Here 13 crystals that contain gallium are screened for a volume per atom of 23.6 Å³, within 0.8 Å³. The volume per atom of each candidate is computed separately with SOGGA in VASP. The table below gives the known mean atomic mass for every candidate.

```
candidate	structure	mean atomic mass (u)
Ga4As3P	P-43m	66.8
Al4GaIr5	P4/mmm	113.9
Al3GaIn2P6	P3m1	47.2
GaInCuAgSe4	I-4	84.0
Al3GaIn2N6	P3m1	38.7
GaInSb2	P-4m2	107.0
NaGa2AgTe4	I-4	97.6
Al4GaCo5	P4/mmm	47.2
NaGaSe2	I-42d	62.7
CaMgGaAgSe4	I-4	69.7
Ga2InAsN2	P3m1	59.5
Mg2GaAgSe4	I-42m	67.8
GaAs	wurtzite	72.3
```

Earlier results for crystals that contain gallium point to a relation between mean atomic mass and volume per atom. A higher mean atomic mass mostly comes with a larger volume per atom. The search is guided by this relation.

The first candidate, Ga4As3P, gives 21.8 Å³. A result that is too low calls for a higher mean atomic mass. The candidate GaAs has 72.3 u. It yields 22.4 Å³. Line through the last two results: mean atomic mass ≈ 83.3 u. Nearest candidate left is GaInCuAgSe4 at 84.0 u. It gives 23.9 Å³. The result meets the target of 23.6 Å³ within the tolerance. This crystal is the one sought, and the search ends after three runs.